## Reaching a chosen maximum zone-centre phonon frequency without LO shift in AlN (wurtzite) by adjusting strain along [0001] under uniaxial stress

For AlN (wurtzite), we search for the strain along [0001] under uniaxial stress that yields a maximum zone-centre phonon frequency without LO shift of 711.8 cm⁻¹, allowing a deviation of 1.0 cm⁻¹. Each trial is a calculation with PBE in GPAW. For this question we are restricted to runs at -1.6, -0.8, 0, +0.8 and +1.6 %.

We begin at -1.6 %, where the calculation yields 716.9 cm⁻¹. With the first setting at the end of the range giving a value that is too high, there is only one direction left in which to look. The search therefore continues with -0.8 %, which yields 711.5 cm⁻¹. That is within the tolerance around the target of 711.8 cm⁻¹, which brings the search to an end.